### Adjustment of the band gap of Mg4TiSnO8 (F-43m) through the shear strain between [110] and [001]

Calculations with PBE, performed in GPAW, are used to find the shear strain between [110] and [001] that brings the band gap of Mg4TiSnO8 (F-43m) to 3.02 eV within 0.01 eV. The geometries were not relaxed in these calculations but had been optimized earlier with r2SCAN. The set of settings for which runs are possible is limited to 0, +1.5, +3 and +4.5 %.

A first run at 0 % gives 3.09 eV. Since the value at the extreme setting used first was too high, the search was continued on the only remaining side, with +3 %. A value of 2.98 eV was obtained.

A straight line through the last two results reaches the target at about +1.9 %. The nearest available setting, +1.5 %, gives 3.04 eV. Neither +1.5 % nor +3 % gives a result within the tolerance of the target, although these neighbouring settings bracket 3.02 eV. The closest result is that of +1.5 %, 3.04 eV. By linear interpolation, the target would be reached at about +2.0 %.